At what share of Ge replaced by Ti does Ge2N2O (Cmc2_1) have a shear modulus of 31 GPa, within 1 GPa? PBEsol runs in the unnamed code are used to find out. The available settings are 25, 50, 75 and 100 %, and nothing in between can be run.

A first calculation at 50 % returns 38 GPa. Above target. A second run at 25 % is needed to see the direction, and it gives 47 GPa. By a linear estimate, the target lies near 69 %. The next run uses the nearest setting, 75 %, and returns 31 GPa. Close enough to 31 GPa. The search stops after three runs.